Using PBEsol in VASP, we look for the share of Sb replaced by P that brings the volume per atom of Al2SbAs (R3m) to 21.556 Å³, within 0.200 Å³. You may choose only among 0, 33.3, 66.7 and 100 %, since no other settings can be run.

A first calculation at 33.3 % yields 24.444 Å³. That is too high. To find out which way to move, a second run at 0 % is needed. It gives 26.038 Å³. From the last two runs, a linear estimate gives about 94 %. The run at 100 %, the nearest setting available, yields 21.655 Å³. With this result close enough to 21.556 Å³, the search ends after three runs.